Among 11 crystals of space group Cmcm, which one has a density close to 2.1 g/cm³? We accept anything within 0.2 g/cm³. Each run is a PBE calculation in VASP 6.6.1. We do know the mean atomic mass of every candidate. The table lists it:

```
candidate	mean atomic mass (u)
CaC	26
BaAs	106
BeB	10
LaAl3Ag	66
RuAs3	81
Hf	178
Mg2O3	19
Zr3H	69
HfSi3O2	49
In2PtSe5	102
AlC	19
```

Earlier results give us a hint for crystals of space group Cmcm. Those with a higher mean atomic mass mostly have a higher density as well. We let this guide the choice.

The search begins with BaAs. Its density is 5.2 g/cm³.

Too high. We move to HfSi3O2, whose mean atomic mass is lower at 49 u. That gives 5.7 g/cm³.

With HfSi3O2, we got further from the target. The rule of thumb did not hold here. The mean atomic mass clearly is not the whole story. Since the result is too high, BeB is chosen next for its lower mean atomic mass of 10 u. Its calculated value is 2.2 g/cm³.

This meets 2.1 g/cm³ within the tolerance. So the search has found its crystal.